# Which of the crystals that contain cobalt has the wanted elastic constant C44

There are 11 crystals that contain cobalt to choose from. The aim is an elastic constant C44 of 23.3 GPa, within 4.0 GPa. Candidates are calculated one after the other with SevenNet-l3i5 in SevenNet.

The table below gives the volume per atom of each candidate, taken from earlier calculations.

| candidate | volume per atom (Å³) |
|---|---|
| CoIr2Si6 (P-3m1) | 14.56 |
| Co2NiRu3 (P4/mmm) | 12.07 |
| FeCoNi3Pd3 (P-4m2) | 12.84 |
| TiCo4Mo (P-6m2) | 12.22 |
| ZnAlFe2Co4 (P4/nmm) | 11.76 |
| Fe3Co2Ni (P-3m1) | 10.99 |
| MnFeCo3Ni3 (P4mm) | 10.93 |
| ZrCo6Si3Ge3 (P-6m2) | 12.65 |
| La2In8Co (P4/mmm) | 25.25 |
| Co2RuSi6 (P-3m1) | 13.45 |
| Mn3CoNiPt (P4mm) | 13.16 |

Among crystals that contain cobalt, a larger volume per atom mostly goes with a lower elastic constant C44. We use this to guide the search.

The search starts with TiCo4Mo, which gives 43.1 GPa. The value is too high. A larger volume per atom is called for, so CoIr2Si6 comes next (14.56 Å³). The result is 25.4 GPa. With this result the target is met. The search ends here.